Finding the share of Sb replaced by As that gives AlSb (zinc blende) a set volume per atom

Using PET-MAD-S 1.6 in UPET, we searched for the share of Sb replaced by As giving a volume per atom of 26.0 Å³ for AlSb (zinc blende), to within 0.3 Å³. Runs were possible only at 0, 25, 50, 75 and 100 %.

A first run at 25 % gave 27.8 Å³. As the value was too high and the direction unclear, we made a second run at 0 %. The result was 29.6 Å³.

From a straight line through the last two points, the target lay at about 50 %. The run at 50 %, the nearest setting, gave 26.1 Å³. It was within the tolerance, so the search stopped there.